**Which of the crystals of the Cu3Au type meets the volume per atom requirement**

This memo describes a search among 12 crystals of the Cu3Au type for a crystal whose volume per atom is 24.303 Å³, within 0.600 Å³. Each candidate is calculated in turn with LDA in the unnamed plane-wave code. The known mean atomic mass of all candidates is listed below.

```
candidate  mean atomic mass (u)
In3Se                     105.9
LaTl3                     188.0
Pt3Pb                     198.1
HfH3                       45.4
Ti3Zn                      52.2
AlCu3                      54.4
ZnPd3                      96.2
TiPt3                     158.3
FeNi3                      58.0
TaRh3                     122.4
ScGa3                      63.5
TiAl3                      32.2
```

The selection is guided by a trend seen in earlier results for crystals of the Cu3Au type: a higher mean atomic mass mostly comes with a larger volume per atom. A first calculation for TiAl3 gives a volume per atom of 14.957 Å³. That is too low. A candidate with a higher mean atomic mass is needed, so In3Se (105.9 u) comes next and gives 24.522 Å³. That value is close enough to 24.303 Å³, so this crystal is the one sought, found after two runs.